Which share of Li replaced by Na gives LiLuRhSb (F-43m) a Young's modulus of 146.2 GPa, to within 1.0 GPa? Calculations with r2SCAN in the unnamed code are used to find out. Consider only 0, 33.3, 66.7 and 100 %, since runs at any other setting are not possible here.

The first run, at 33.3 %, gives 136.5 GPa. Since the value is too low and one run does not fix the direction, a second point is taken at 66.7 %. It gives 127.6 GPa.

Wrong direction. We try 0 % instead, which gives 145.9 GPa. Since this agrees with the target 146.2 GPa within the tolerance, the search stops here.